This search asks which strain along [11-20] under uniaxial stress gives SrMg2N2 (P-3m1) a minimum direct gap of 2.94 eV, to within 0.01 eV. Each step is an HSE06@PBE calculation in GPAW 26.7.0. The atomic positions and cell shapes are relaxed beforehand with PBEsol. Each candidate setting must come from this list: -1.6, -0.8, 0, +0.8 and +1.6 %.

A first calculation at −1.6 % yields 3.00 eV. The search starts at an extreme setting, and the value there is too high. That leaves only one direction to go. Setting 0 % comes next and yields 2.96 eV. A straight line through the last two runs reaches the target at about +0.80 %. The nearest available setting is +0.8 %, and it gives 2.94 eV. This result lies close enough to the target of 2.94 eV, and the search ends after three runs.